Searching sheets that contain bromine for a target minimum direct gap

Which of 15 sheets that contain bromine has a minimum direct gap of 3.067 eV, within 0.100 eV? We calculate the minimum direct gap candidate by candidate with PBE+D3(BJ) in the unnamed plane-wave code.

For each candidate, the mean nearest-neighbour distance is known from earlier calculations. The table lists these values.

\begin{tabular}{lrr}
\hline
candidate & form & mean nearest-neighbour distance (Å) \\
\hline
CdBr2 & parallel, Br over Cd & 2.7966 \\
IrBr3 & single layer & 2.5000 \\
Nb2SeS3Br4 & single layer & 2.4299 \\
CaCdBr4 & 2 layers & 2.8243 \\
MoPBr & single layer & 2.5090 \\
Bi2I5Br & 4 layers & 3.0216 \\
AuBr & single layer & 2.4981 \\
LiBiBr2Cl2 & 2 layers & 2.6639 \\
HfBrN & single layer & 2.3340 \\
AlBr3 & 2 layers & 2.5094 \\
NaLiNb2Br12 & 2 layers & 2.5517 \\
In2Bi2As3Br3 & single layer & 2.7299 \\
Ti2BrN2Cl & 2 layers & 2.1736 \\
Sc2Br3F3 & 3 layers & 2.2832 \\
Ti4BrN4Cl3 & 2 layers & 2.1596 \\
\hline
\end{tabular}

Earlier results for sheets that contain bromine show that those with a larger mean nearest-neighbour distance mostly have a larger minimum direct gap. This guides the choice of the next candidate. For CaCdBr4, the first candidate, we obtain a minimum direct gap of 3.322 eV. The result lies above the target. We move to a smaller mean nearest-neighbour distance and choose CdBr2 (2.7966 Å), which yields 3.063 eV. This crystal is the one the search looks for, and the search ends after two runs.